The aim was to find the strain along [010] under uniaxial stress at which GaIn3Sb2As2 (Pmm2) has a uniaxial stress of -0.737 GPa, to within 0.070 GPa, using r2SCAN calculations in VASP. The available runs are restricted to -1, -0.5, +0.5 and +1 %, and intermediate settings were not computed.

A first calculation at +0.5 % yields 0.377 GPa. The value so far is too high, and since more stretching needs more tensile stress, the next run moved to -1 %, which gave -0.731 GPa. The target, -0.737 GPa, is thus reached within the tolerance after two runs, and the search ends.